Finding the pressure that gives Ge2Sn2Se3S (Pm) a target band gap

We want the pressure at which Ge2Sn2Se3S (Pm) has a band gap of 0.334 eV, give or take 0.010 eV. The runs below use PW91 in PySCF 2.15.1. The crystal structures were relaxed beforehand with rev-vdW-DF2, not with the method used for these values. The settings available are 0, 1, 2, 3 and 4 GPa. No other values can be run.

Starting at 1 GPa, the run gives 0.383 eV. Too high, but a single run doesn't show the trend. A second run at 0 GPa gives 0.464 eV. A linear estimate from the last two runs says about 1.6 GPa. So the next run is at 2 GPa, the nearest available, giving 0.330 eV. That is within the tolerance, so the search stops here.